**Target band gap of CsRbH2 (P4/mmm): determination of the biaxial strain in the (110) plane**

Calculations with G0W0@PBE in ABINIT determine the biaxial strain in the (110) plane at which the band gap of CsRbH2 (P4/mmm) comes to 4.549 eV, within 0.009 eV. Before these calculations, each structure was relaxed with PBEsol. The accessible settings are limited to -2.4, -1.2, 0, +1.2 and +2.4 %.

Starting at 0 % gives 4.458 eV.

Too low, with no direction known from one run. A second run at -2.4 % gives 4.545 eV.

The result is within the tolerance, so the search stops here, after two runs.